The runs below seek the share of Co replaced by Ni at which TiCo2Sn (Heusler) has a density of states near the Fermi level of 0.628 states/eV per atom, within 0.004 states/eV per atom. All of them were carried out with PBEsol in Quantum ESPRESSO 7.5. Calculations in this data set can be run only at 0, 6.25, 12.5 and 25 %, and no intermediate settings are available.

The initial run is made at 25 % and gives 0.737 states/eV per atom.

The search began at one end of the settings, where the result turned out too high. Only one direction was left open after that, and the following run, at 6.25 %, gave 0.631 states/eV per atom. With this the search was complete, since the result is within the tolerance.